Search among palladium-doped crystals for a specified change in volume per atom

Among 9 palladium-doped crystals, a crystal with a change in volume per atom of 0.61 % (tolerance 0.10 %) is sought. Candidates are calculated one after the other with PBEsol using Quantum ESPRESSO. Values of the distance to the site's neighbours are available for all candidates from earlier calculations. They are set out in the following table.

```
candidate	crystal structure	defect	mean distance to neighbours (Å)
Al2RhRu	P4/mmm	Pd-doped, cell of 32 atoms	2.6088
Li2TaNbO6	R3	Pd-doped, cell of 40 atoms	2.3037
Pt3Rh	P4/mmm	Pd-doped, +2.4% biaxial strain in the (001) plane, cell of 32 atoms	2.7613
TaCo2Ru	P4/mmm	Pd-doped, cell of 32 atoms	2.6274
Ti2GaCuO6	R3	Pd-doped, cell of 40 atoms	2.1798
PbTe	rock salt	Pd-doped, cell of 32 atoms	2.8755
Nb3Pt	Pm-3n	Pd-doped, cell of 32 atoms	2.8720
CdTe	zinc blende	Pd-doped, cell of 32 atoms	2.6257
GaInPt	half-Heusler	Pd-doped, cell of 24 atoms	2.6612
```

Among palladium-doped crystals, those with a larger distance to the site's neighbours have mostly been found to have a smaller change in volume per atom. The choice is guided accordingly. A first calculation is made for Pd-doped TaCo2Ru, giving 0.16 %. As the value lies below the target, Pd-doped Al2RhRu is selected, having a smaller distance to the site's neighbours of 2.6088 Å. It gives 0.29 %. Too low a value calls for a smaller distance to the site's neighbours, and Pd-doped Li2TaNbO6, with 2.3037 Å, is calculated next, yielding 1.90 %. On the basis of the results obtained and the rule by which the search was guided, the wanted crystal is expected to have a distance to the site's neighbours between 2.3037 Å and 2.6088 Å. No untried candidate falls within this range, and the search is therefore closed without a match. The closest result, 0.29 %, was obtained for Pd-doped Al2RhRu.